# Search over thickness of a film with (001) faces for the target ionisation energy of BaI2 (Pnma)

This memo records a search for the thickness of a film with (001) faces at which BaI2 (Pnma) has an ionisation energy of 6.57 eV, within 0.04 eV, using PBE in SIESTA. Only the settings 5.4, 10.8, 16.3 and 21.7 Å can be run.

The search starts at 16.3 Å, which gives 5.88 eV.
Since the result falls short of the target and a single point gives no direction, a probe at 21.7 Å follows. It returns 5.74 eV.
The step increased the deviation. Going the other way, to 5.4 Å, gives 6.69 eV.
The target lies between the results at 5.4 Å and 16.3 Å, so the next run is at 10.8 Å, between the two. It gives 6.59 eV.
This is within tolerance of the target, and the search ends.